# Screening gallium vacancies by defect formation energy

We search 9 gallium vacancies for a defect formation energy of 1.665 eV, within 0.060 eV, calculating one candidate at a time with MACE-MPA-0 in MACE. Earlier calculations give the outward shift of the neighbours of each candidate:

| candidate | crystal structure | defect | mean outward shift of neighbours (Å) |
|---|---|---|---|
| Ga6Te3SeS2 | – | Ga vacancy (next to 1 Ga and 3 Te), sheet, cell of 35 atoms | −0.31 |
| LiGaSe2 | R3m | Ga vacancy, cell of 27 atoms | −0.27 |
| Ga7InAs8 | Cm | Ga vacancy (site 6 of 7), cell of 31 atoms | −0.24 |
| Ga3Sb2As | Imm2 | Ga vacancy (next to 1 As and 3 Sb), cell of 29 atoms | −0.29 |
| GaIn3P4 | P-4m2 | Ga vacancy, +1.6% biaxial strain in the (001) plane, cell of 31 atoms | −0.10 |
| AlGa5P2N4 | P3m1 | Ga vacancy (site 2 of 5), cell of 35 atoms | 0.24 |
| Ga2CS | P3m1 | Ga vacancy (3-fold site), +2% biaxial strain in the (0001) plane, cell of 35 atoms | 0.38 |
| YGaO3 | R32 | Ga vacancy, cell of 39 atoms | 0.19 |
| Al3Ga3Fe2 | P2/m | Ga vacancy (site 1 of 3), cell of 31 atoms | 0.04 |

For gallium vacancies, earlier results link a larger outward shift of the neighbours to a higher defect formation energy in most cases. We let this steer the search. For the Ga vacancy in Ga7InAs8, our first candidate, the defect formation energy is 2.393 eV. That is too high, so we turn to a crystal with a smaller outward shift of the neighbours: the Ga vacancy in Ga6Te3SeS2, with −0.31 Å. It gives 1.635 eV. That value matches the target, 1.665 eV, and the search ends after two runs.